Among 12 crystals of space group I-4, we searched for one with a volume per atom of 23.7 Å³, within 0.5 Å³, calculating the volume per atom with PET-OMat-S+D3(BJ) in UPET 0.3.1 for one candidate at a time. Each candidate is listed below together with its known mean atomic mass.

\begin{tabular}{lr}
\hline
candidate & mean atomic mass (u) \\
\hline
Ga4SeC2S & 51.7 \\
LiGeBSe4 & 58.0 \\
YAlIn2N4 & 50.2 \\
MgZnSi2As4 & 55.7 \\
InPS4 & 45.7 \\
Ga4SbAs5 & 77.5 \\
SiO2 & 20.0 \\
AlGaCdSe4 & 75.0 \\
Ga4InAs5 & 76.8 \\
Si5CN8 & 18.9 \\
AlGaCuAgTe4 & 97.3 \\
Si5GeC4 & 26.1 \\
\hline
\end{tabular}

For crystals of space group I-4, earlier results indicated that the volume per atom was mostly larger when the mean atomic mass was higher. The choice of candidates followed this trend.

1. First, 11.9 Å³ was obtained for Si5GeC4.
2. Since the value fell short of the target, the next candidate was chosen with a higher mean atomic mass. The calculation for Ga4InAs5 (76.8 u) yielded 24.0 Å³.

This value fell within the tolerance, so the crystal was accepted and the search was concluded.